Tuning the transverse strain of CuAg (P2_1/m) by strain along [001] under uniaxial stress

For CuAg (P2_1/m), we seek the strain along [001] under uniaxial stress giving a transverse strain of 0.453 %, with a tolerance of 0.060 %, from EAM calculations carried out in LAMMPS. Calculations are available only at -1.5, -0.75, +0.75 and +1.5 %.

We begin at +1.5 %, which gives −0.545 %. The value so far is too low. Since a crystal that is stretched in one direction usually shrinks across it, the next run used +0.75 %, which gave −0.280 %. From the last two runs, a linear estimate puts the target at about −1.32 %. The closest available setting is −1.5 %, which gives 0.572 %. Since the results at −1.5 % and +0.75 % bracket the target, we run at −0.75 %, between the two, and obtain 0.278 %. The search ends unsuccessfully: −1.5 % and −0.75 % are neighbours whose results enclose 0.453 %, yet both miss the tolerance. Interpolating linearly gives about −1.20 %. Of the two, −1.5 % is closer, at 0.572 %.